# Target change in volume per atom among point defects in crystals that contain cobalt

Among 8 point defects in crystals that contain cobalt, we search for one with a change in volume per atom of -0.40 %, within 0.10 %. Candidates are calculated one at a time with HSEsol in the unnamed code. The distance to the site's neighbours of each candidate is known from earlier calculations:

| candidate | crystal structure | defect | mean distance to neighbours (Å) |
|---|---|---|---|
| CoSi2 | fluorite | Ti-doped, cell of 24 atoms | 2.510 |
| CoSn2 | I4/mcm | Ni-doped, cell of 24 atoms | 2.692 |
| ScZr3Co8 | R3m | Ti-doped, cell of 48 atoms | 2.775 |
| FeCo2Si | Heusler | Zn-doped, cell of 32 atoms | 2.472 |
| V3Co | Pm-3n | Pt-doped, cell of 32 atoms | 2.609 |
| Hf4Co7Ge6 | Im-3m | Ni-doped, cell of 34 atoms | 2.478 |
| AlCo2Si2 | P-3m1 | Mn-doped, cell of 30 atoms | 2.431 |
| CoPtO2 | R-3m | In-doped, cell of 28 atoms | 2.070 |

Among point defects in crystals that contain cobalt, a larger distance to the site's neighbours has mostly gone with a smaller change in volume per atom in earlier results. The search uses this as a guide.

Mn-doped AlCo2Si2 comes first and gives 0.57 %. The value is above the target. A candidate with a larger distance to the site's neighbours, Ti-doped CoSi2 at 2.510 Å, gives 3.58 %. With Ti-doped CoSi2, the result moved away from the target despite its distance to the site's neighbours. The distance to the site's neighbours is thus only a partial guide, and the search proceeds. Since the value exceeds the target, Ti-doped ScZr3Co8 follows, with a larger distance to the site's neighbours (2.775 Å) and a result of -0.44 %. This lies within tolerance, so this crystal is the one sought.